We want the biaxial strain in the (111) plane at which ZrCu (CsCl type) has a volume per atom of 16.372 Å³. A deviation of up to 0.050 Å³ is acceptable. The calculations use EAM in LAMMPS. The calculations are limited to the settings -1.5, 0, +1.5 and +3 %.

At 0 %, the calculation gives 16.729 Å³.

The value so far is too high. We know that stretching a crystal usually gives it more volume. This tells us which side to search. The next setting is -1.5 %, and it gives 16.389 Å³. The result agrees with the target 16.372 Å³ within the tolerance. We stop after two runs.